This record addresses the following question: at which strain along [1-100] under uniaxial stress does the volume per atom of AlBP2 (P3m1) reach 16.13 Å³, within 0.03 Å³? The answer is determined by calculations with r2SCAN in VASP 6.6.1. The search is restricted to the computed settings, namely -3, -1.5, 0, +1.5 and +3 %.

A first calculation at +3 % gives 16.28 Å³. As stretching a crystal usually gives it more volume, and the value obtained so far was too high, the search continued with 0 %. The result was 15.96 Å³. A straight line through the last two runs reaches the target at about +1.6 %. The nearest available setting is +1.5 %, which gives 16.12 Å³. The result is close enough to 16.13 Å³, so no further runs are needed. The search took three runs.